Calculations with PET-OMat-S in UPET 0.3.1 were used to locate the pressure at which the lattice parameter c of Ti3VSi4 (Pm) came to 6.35 Å, within 0.01 Å. Only the settings 0, 5, 10, 15 and 20 GPa were available for the calculations.

The first run, at 20 GPa, gave 6.15 Å.

The result was too low, so the next setting was taken on the side indicated by the relation that pressure usually shortens the lattice parameters. 15 GPa was then calculated, giving 6.21 Å.

A straight line through the last two runs reached the target at about 3.3 GPa. The nearest available setting, 5 GPa, gave 6.36 Å.

The result was accordingly accepted as matching the target of 6.35 Å, and the search was stopped.

The following table records every run described above, in chronological order.

| pressure (GPa) | c (Å) |
|---|---|
| 20 | 6.15 |
| 15 | 6.21 |
| 5 | 6.36 |